**Tuning the volume per atom of ScN (rock salt) by pressure**

Calculations with PET-OMat-S in UPET were used to determine at which pressure the volume per atom of ScN (rock salt) came to 11.42 Å³, within 0.02 Å³. Runs could be performed only at 0, 2, 4 and 6 GPa.

Starting at 4 GPa, the first result was 11.30 Å³.

The result up to this point had been too low. As pressure lowers the volume per atom, 0 GPa lay on the side that should correct this, and it gave 11.53 Å³.

A linear estimate from the last two runs put the target at about 1.9 GPa, so the next run was made at the nearest available setting, 2 GPa. It gave 11.41 Å³.

This was within the tolerance, and the search ended there.